### Looking for the right effective electron mass among crystals that contain indium

The task is to find, among 10 crystals that contain indium, a crystal whose effective electron mass is 0.275 mₑ within 0.020 mₑ. We use PBEsol in VASP 6.6.1 and calculate one candidate after the other. From earlier calculations we already know the band gap of every candidate. Here they are:

| candidate | band gap (eV) |
|---|---|
| In2Pb2O5 (Ima2) | 1.1 |
| TaInSn2O6 (Fm-3m) | 1.9 |
| Ga3InS4 (Pm) | 1.7 |
| Mg2InAgS4 (I-42m) | 1.6 |
| Al2In3As5 (I-4m2) | 0.3 |
| Al3Ga2In2As7 (I-4m2) | 0.7 |
| AlInO3 (P6_3/mmc) | 2.3 |
| La2GaInO6 (R3) | 3.2 |
| GaInBi2O6 (R3) | 1.6 |
| YAl2InN4 (I-4m2) | 1.1 |

To choose the next candidate, we use a trend seen in earlier results for crystals that contain indium: those with a larger band gap mostly have a larger effective electron mass.

First we calculate Al3Ga2In2As7 and obtain 0.052 mₑ. The result is below the target. We therefore pick a crystal with a larger band gap, TaInSn2O6 (1.9 eV), and get 0.254 mₑ. A straight line through the last two results puts the target at a band gap of about 2.0 eV. Of the remaining candidates, AlInO3 (2.3 eV) comes nearest, and it gives 0.266 mₑ. This lies within the tolerance of the target, so we have found our crystal.